# Finding the pressure at which AuSb2 (Pa-3) reaches a target Young's modulus

Calculations with PET-OMAD-S in UPET 0.3.1 were used to determine the pressure at which AuSb2 (Pa-3) attains a Young's modulus of 78.8 GPa, within 0.6 GPa. Only the settings 0, 2, 4 and 8 GPa are accessible in the present set of runs.

The first run, at 4 GPa, gives 72.0 GPa. The value falls short of the target, and with a single run the direction is unknown. At 0 GPa, a second calculation gives 66.0 GPa. At 8 GPa, the setting closest to the linear estimate of 8.5 GPa, the result is 78.5 GPa. No further settings were tried, as this value falls within the tolerance. The search thus required three runs.